Target: a lattice parameter a of 3.063 Å for Ta2Nb3N5 (R-3m), within 0.003 Å, to be reached by adjusting the pressure. Runs use r2SCAN in VASP. Calculations are available at 0, 5, 10 and 20 GPa and at no other settings.

At 0 GPa the result is 3.119 Å. Current result too high, and pressure usually shortens the lattice parameters, so the search moves to 10 GPa. Result: 3.090 Å. Following a straight line through the last two runs, about 19.3 GPa should hit the target. At 20 GPa, the nearest setting available, the result is 3.065 Å. Target reached within the tolerance after three runs, so no further runs are needed.